## Na3LiS4 (P-3m1): matching a target density by adjusting the biaxial strain in the (0001) plane

We want to find the biaxial strain in the (0001) plane that brings the density of Na3LiS4 (P-3m1) to 2.18 g/cm³, give or take 0.01 g/cm³, using PET-MAD-S 1.6+D3(BJ) in UPET. Runs can be done at -2.4, -1.2, 0, +1.2 and +2.4 %, but not at any setting in between or beyond.

We start at 0 % and get 2.13 g/cm³. The value we have is too low, and we know that stretching a crystal usually lowers its density. That points us to -2.4 %. This run gives 2.22 g/cm³. From a straight line through the two latest results, the target should be reached at about -1.3 %. Running at -1.2 %, the nearest option, gives 2.18 g/cm³. That meets the target of 2.18 g/cm³. The search is complete after three runs.